Finding the strain along [11-20] under uniaxial stress that gives TiNiSi4 (R-3m) a target uniaxial stress

Target: a uniaxial stress of −0.92 GPa for TiNiSi4 (R-3m), within 0.20 GPa. The strain along [11-20] under uniaxial stress is varied. Runs use LDA in SIESTA. Runs are available only at -1, -0.5, +0.5 and +1 %.

Starting at +0.5 % gives 0.81 GPa.

The value so far is too high. Since more stretching needs more tensile stress, the next setting is −0.5 %. It gives −0.80 GPa.

This meets the target of −0.92 GPa. No further runs.